Which of these 10 crystals that contain indium has a formation energy of -0.8375 eV/atom, to within 0.1000 eV/atom? We work through them one at a time with SevenNet-0+D3(BJ) in SevenNet 0.13.0. Below is the mean atomic mass of each candidate, known before the search starts.

| candidate | mean atomic mass (u) |
|---|---|
| LiInF4 (Pbcn) | 33.0 |
| YAlInN3 (I4mm) | 45.5 |
| Y2InCu3O6 (C2/m) | 48.3 |
| AlInCu2O4 (P-3m1) | 41.6 |
| Sc3InO6 (Pc) | 34.6 |
| InCdAsTe (R3m) | 107.4 |
| Sr2TaInO6 (Fm-3m) | 56.7 |
| AlIn2PN2 (Cm) | 52.6 |
| GaInSeS (R3m) | 73.9 |
| LaInO3 (Imma) | 60.3 |

A useful guide for crystals that contain indium: in earlier results, a higher mean atomic mass mostly came with a higher formation energy. We choose candidates with this in mind.

We begin with InCdAsTe and obtain -0.2284 eV/atom.

That is too high, so next we take a crystal with a lower mean atomic mass: GaInSeS, whose mean atomic mass is 73.9 u. It gives -0.5617 eV/atom.

A linear estimate from the last two results points to a mean atomic mass of about 46.2 u. The closest remaining candidate is YAlInN3, at 45.5 u. It gives -0.8595 eV/atom.

That meets the target of -0.8375 eV/atom within the tolerance, and the search stops here.